Calculations with PBEsol, carried out in GPAW 26.7.0, are used to find the pressure that brings the mean nearest-neighbour distance of Hf3TiB4 (Cmmm) to 2.3335 Å, within 0.0020 Å. Runs exist for 0, 3, 6, 9 and 12 GPa only.

The search begins at 12 GPa, with a result of 2.2842 Å. Given that pressure usually brings the atoms closer together, and that the present result is too low, the search continues with 6 GPa. The value there is 2.3068 Å. Drawing a straight line through the two latest results puts the target near -1.1 GPa. At 0 GPa, the nearest setting, the result is 2.3323 Å. The search is complete after three runs, since the result lies within the tolerance.